The task is to find, among 16 crystals that contain zirconium, one with a maximum zone-centre phonon frequency without LO shift of 231.3 cm⁻¹, give or take 10.0 cm⁻¹. Candidates are calculated one by one with rVV10 in the unnamed code.

Previous calculations supply the mean nearest-neighbour distance of all the candidates, gathered in the table below.

<table>
<tr><th>candidate</th><th>structure</th><th>mean nearest-neighbour distance (Å)</th></tr>
<tr><td>ZrTiP2Cl2</td><td>Pm</td><td>2.51</td></tr>
<tr><td>MgZrGe2O5</td><td>P3m1</td><td>2.05</td></tr>
<tr><td>ZrS2</td><td>R-3m</td><td>2.59</td></tr>
<tr><td>ZrPtS4</td><td>P2/m</td><td>2.49</td></tr>
<tr><td>ZrPtS4</td><td>C2/m</td><td>2.49</td></tr>
<tr><td>ZrSnSe2S2</td><td>P3m1</td><td>2.66</td></tr>
<tr><td>ZrHf2Se5S</td><td>P3m1</td><td>2.68</td></tr>
<tr><td>ZrTe2</td><td>CdI2 type</td><td>2.94</td></tr>
<tr><td>ZrTiSe2S2</td><td>P3m1</td><td>2.56</td></tr>
<tr><td>Zr2TiWTe8</td><td>C2/m</td><td>2.83</td></tr>
<tr><td>ZrSn3Te8</td><td>P-3m1</td><td>3.04</td></tr>
<tr><td>ZrSnS4</td><td>P-3m1</td><td>2.60</td></tr>
<tr><td>ZrSeS</td><td>P3m1</td><td>2.63</td></tr>
<tr><td>ZrO2</td><td>R-3m</td><td>2.14</td></tr>
<tr><td>ZrWS4</td><td>P2/m</td><td>2.49</td></tr>
<tr><td>ZrWTe2S2</td><td>P-6m2</td><td>2.73</td></tr>
</table>

Among crystals that contain zirconium, a larger mean nearest-neighbour distance has usually gone together with a lower maximum zone-centre phonon frequency without LO shift. That pattern steers the search. The search opens with ZrSn3Te8, and the result is 176.1 cm⁻¹. The result falls short, pointing to a crystal with a smaller mean nearest-neighbour distance. We take ZrTe2, at 2.94 Å, and obtain 203.6 cm⁻¹. Joining the last two results with a straight line gives a mean nearest-neighbour distance of about 2.84 Å for the target, and among the remaining crystals Zr2TiWTe8 (2.83 Å) lies nearest. Its result is 230.2 cm⁻¹. With that result, the search has found its crystal, after three runs.